Calculations with r2SCAN in the unnamed plane-wave code are run on 9 crystals that contain scandium, one after the other, until one has a formation energy of -0.67 eV/atom within 0.10 eV/atom. Earlier calculations give the volume per atom for each candidate. These values are listed below.

```
candidate               volume per atom (Å³)
ScZnCuSe3 (Cm)                        23.773
Lu5Sc3Te (P-62m)                      27.002
NaSc2AgTe2Se2 (P4/mmm)                24.013
Sc3NbN4 (Pm-3m)                       11.033
Sc2TiSiO7 (Cm)                        12.261
ScZn2Te3H (P-6m2)                     20.679
SrSc2TiO6 (R32)                       12.598
ScAl3C3 (P-6m2)                       13.439
ScCuGe (P-62m)                        16.098
```

For crystals that contain scandium, a larger volume per atom mostly goes with a higher formation energy. The choice of candidate follows this.

The first candidate is Sc3NbN4. Its formation energy comes out at -1.99 eV/atom. This is too low. A crystal with a larger volume per atom is next: ScCuGe, with 16.098 Å³. It gives -0.72 eV/atom. This is the crystal sought. The search ends after two runs.